The goal is the strain along [001] under uniaxial stress that brings the volume per atom of TaNb3Bi2As2 (Pmm2) to 19.75 Å³, within 0.02 Å³. We calculate with LDA in VASP. A run is possible at 0, +1.5, +3 and +4.5 %, and at no setting in between or beyond.

Starting at 0 %, the calculation gives 19.63 Å³.

The value so far is too low. Since stretching a crystal usually gives it more volume, the search moves to +1.5 %, which gives 19.74 Å³. With this result inside the tolerance, the search is complete.